Which pressure gives Ti (P6/mmm) a Fermi velocity of 2.242 ×10⁵ m/s, to within 0.020 ×10⁵ m/s? We find out by calculating with PBEsol in FLEUR. The structures we start from come out of an earlier relaxation with PBE, not with the method used here. We can only run calculations at 0, 3, 6 and 12 GPa, so those are the settings we have to work with.

We begin with 6 GPa, which gives 2.335 ×10⁵ m/s. We need a lower value but can't tell the direction from one run, so we check 0 GPa. It gives 2.175 ×10⁵ m/s.

A straight line through our last two results says about 2.5 GPa. We pick 3 GPa, the setting nearest to it, and get 2.256 ×10⁵ m/s. That falls inside the tolerance around the target, and we are done after three runs.